We sought the biaxial strain in the (100) plane at which MnFe2Pt (Pmm2) had a density of states near the Fermi level of 0.727 states/eV per atom, within 0.004 states/eV per atom, and answered the question with PBE in the unnamed code. Calculations could be performed at 0, +1, +2 and +3 %, and at these settings alone.

The search began at 0 %, where the value came out at 0.813 states/eV per atom.

The first run used the extreme setting at one end of the available range, and its value was already too high. Only settings on one side of it could therefore bring the value down, and the next run used +1 %, which gave 0.790 states/eV per atom.

A linear estimate from the last two runs placed the target near +3.7 %. The run was made at the nearest available setting, +3 %, and gave 0.728 states/eV per atom.

It fell within the tolerance, so the search stopped at this point.